# Band gap of Si2Ge2Sn (R3m) as a function of pressure

This section records a search for the pressure at which the band gap of Si2Ge2Sn (R3m) equals 0.21 eV to within 0.01 eV. All runs used r2SCAN in the unnamed plane-wave code. My runs can be set up at 0, 1, 2 and 4 GPa and nowhere else.

A first calculation at 0 GPa gives 0.16 eV. At the extreme setting used first, the result was too low. I therefore turned to the remaining side and ran 2 GPa, which gives 0.25 eV. A straight line through the two latest runs points to about 1.1 GPa. The nearest available setting is 1 GPa, where I obtained 0.21 eV. That result lies close enough to the target of 0.21 eV, and the search stops after three runs.